Adjustment of share of Ti replaced by Hf to obtain a prescribed mean nearest-neighbour distance for TiH2 (I4/mmm)

This section describes a search for the share of Ti replaced by Hf that brings the mean nearest-neighbour distance of TiH2 (I4/mmm) to 2.00 Å, with a tolerance of 0.01 Å. All runs use PBEsol in VASP 6.6.1. Calculations can be performed only at 0, 25, 50, 75 and 100 %.

At 100 %, a value of 2.03 Å is obtained in the first run.
With the first run made at a limit of the range and its value too high, settings on only one side are left for consideration. 50 % is selected next. The result is 1.94 Å.
A straight line through the last two runs reaches the target at about 83 %. The nearest available setting, 75 %, is used next and gives 1.96 Å.
Neither 75 % nor 100 % gives a result within the tolerance, although the target of 2.00 Å lies between their results and no setting exists between them. The nearest result is 2.03 Å, obtained for 100 %. By straight-line interpolation, the target would be reached at about 89 %.